Worked exercise: searching crystals of space group P-3m1 for a given maximum zone-centre phonon frequency without LO shift

Calculations with MACE-MPA-0 in MACE 0.3.16, one candidate at a time, are used to find which of 8 crystals of space group P-3m1 has a maximum zone-centre phonon frequency without LO shift of 620 cm⁻¹, within 20 cm⁻¹. The table below lists the volume per atom for each candidate, taken from earlier calculations.

```json
[
  {"candidate": "MgZn2P2", "volume per atom (Å³)": 17.9},
  {"candidate": "Ba3Ta2SnO9", "volume per atom (Å³)": 16.1},
  {"candidate": "Al2O3", "volume per atom (Å³)": 10.1},
  {"candidate": "Zr8Al2C3N3", "volume per atom (Å³)": 14.8},
  {"candidate": "Nb6CN2", "volume per atom (Å³)": 13.8},
  {"candidate": "Al3Ru2", "volume per atom (Å³)": 15.7},
  {"candidate": "Cd4Hg2Se3S3", "volume per atom (Å³)": 22.6},
  {"candidate": "Zr2HfCN2", "volume per atom (Å³)": 12.3}
]
```

We can be guided by a trend seen before in crystals of space group P-3m1: those with a larger volume per atom mostly have a lower maximum zone-centre phonon frequency without LO shift.

1. We start with MgZn2P2. The calculation gives 279 cm⁻¹.
2. Too low. We therefore choose Al2O3, whose volume per atom is smaller (10.1 Å³), and find 696 cm⁻¹.
3. Drawing a straight line through the last two points, we expect the target near a volume per atom of 11.5 Å³. The closest remaining candidate is Zr2HfCN2, at 12.3 Å³, which yields 519 cm⁻¹.

After three runs, the search ends without finding the crystal. The rule we followed and the values already computed point to a volume per atom somewhere between 10.1 Å³ and 12.3 Å³. None of the remaining candidates lies in that window. Of all the results, that of Al2O3 came closest, at 696 cm⁻¹.